# CrFe4SiB2 (I4/mcm): finding the pressure that gives a chosen mean nearest-neighbour distance

I looked for the pressure at which the mean nearest-neighbour distance of CrFe4SiB2 (I4/mcm) hits 2.0790 Å (tolerance 0.0010 Å), using MACE-MPA-0 in MACE 0.3.16. Runs are only available at 0, 2.5, 5 and 10 GPa.

Starting at 0 GPa: 2.0954 Å.

So far the result is too high. Because pressure usually brings the atoms closer together, the setting moves to 2.5 GPa, which gives 2.0868 Å.

The last two runs, joined by a straight line, put the target near 4.8 GPa. The closest available, 5 GPa, gives 2.0794 Å.

That is close enough, so the search stops after three runs.